## The density of SnC (zinc blende) as the biaxial strain in the (001) plane is varied

Using VASP and PBEsol, we look for the biaxial strain in the (001) plane at which the calculated density of SnC (zinc blende) equals 6.60 g/cm³, allowing a deviation of 0.02 g/cm³. The calculations in this exercise can only be run at the following settings: -1.5, 0, +1.5 and +3 %.

At +1.5 %, where we start, the calculation gives 6.70 g/cm³. Our current result is too high, and we know that stretching a crystal usually lowers its density. This tells us which side of the range to search, and the next run, with +3 %, gives 6.61 g/cm³. This result is within the tolerance, which completes the search.